# On the biaxial strain in the (11-20) plane at which InTlS2 (P6_3/mmc) attains a set band gap

Sought: the biaxial strain in the (11-20) plane at which the band gap of InTlS2 (P6_3/mmc) reaches 0.715 eV, within 0.010 eV. This is answered by calculations with LAK in VASP. The geometries used here come from an earlier relaxation with PBEsol. Only the settings -1, 0, +1 and +2 % can be used for runs.

First, 0 % is tried, giving 0.785 eV. This is too high. With one run, the direction is not yet known, so a second run is made at +1 %, giving 0.855 eV. A straight line through the two latest results meets the target at about -1.0 %. The setting -1 % is taken as nearest and gives 0.714 eV. This result lies within the tolerance, so no further runs are needed. Total: three runs.